## Screening crystals that contain nitrogen for a target Young's modulus

The aim is to identify, among 15 crystals that contain nitrogen, a crystal whose Young's modulus is 103.1 GPa within 10.0 GPa. Candidates are calculated sequentially with PBEsol, using the unnamed plane-wave code.

The formation energy of each candidate is known from earlier calculations and is listed below.

| candidate | formation energy (eV/atom) |
|---|---|
| ZrHfMo4N6 (P312) | −0.9127 |
| Al3GaInN5 (R3m) | −0.9136 |
| YSc4GaN6 (Cmmm) | −1.6167 |
| ZrHfTi2N4 (I-4m2) | −1.8656 |
| HfNbV2N4 (P4/mmm) | −1.2749 |
| GaIn3N4 (Pm) | −0.1094 |
| HfTiPb2N4 (Cm) | −0.6868 |
| HfNbN (P4/nmm) | −1.2126 |
| AlGa2N3 (Imm2) | −0.8705 |
| ScAl2InN4 (P-42m) | −1.0809 |
| ZrTaN2 (P-6m2) | −1.5718 |
| ZrSi4GeN8 (C2/m) | −0.8064 |
| Zn2InN (R-3m) | 0.1731 |
| AlIn3N4 (R-3m) | −0.1111 |
| YSc2In2N5 (P-1) | −1.0795 |

Among crystals that contain nitrogen, a higher formation energy has in earlier results mostly gone with a lower Young's modulus, and the choice is made accordingly.

1. Starting with HfNbV2N4, the calculated Young's modulus is 401.7 GPa.
2. Since the value exceeds the target, the search moves to a higher formation energy and takes Zn2InN (0.1731 eV/atom). Its result is 100.0 GPa.

This meets the target within the tolerance, and the crystal sought is thus identified.